The Young's modulus should be 28.8 GPa, within 0.8 GPa. Candidates: 11 crystals that contain caesium, calculated in turn with MACE-MPA-0+D3(BJ) in MACE 0.3.16.

The table lists the volume per atom of each candidate, taken from earlier calculations.

```
candidate	volume per atom (Å³)
CsF (rock salt)	27.4
Cs2Pb2Br5Cl (I4/mmm)	41.0
CsRbMnF6 (F-43m)	19.0
CsRbAs2O4 (Pmc2_1)	21.2
Cs2TeI6 (Fm-3m)	45.3
CsRb3As4O8 (Pm)	20.4
Cs2PtI6 (Fm-3m)	41.7
CsRbO2 (Pmmm)	24.8
CsScHf2O6 (Amm2)	14.3
Cs2Pt3Se2S2 (Fmm2)	26.6
Cs2Pb2Br3Cl3 (Fmmm)	39.3
```

The choice of candidates follows a trend seen earlier for crystals that contain caesium. Those with a larger volume per atom mostly have a lower Young's modulus.

Run 1, Cs2Pb2Br3Cl3: 25.2 GPa. Too low, so a crystal with a smaller volume per atom is next: CsF (volume per atom 27.4 Å³). It gives 28.3 GPa. This crystal is the one that was looked for, and the search ends.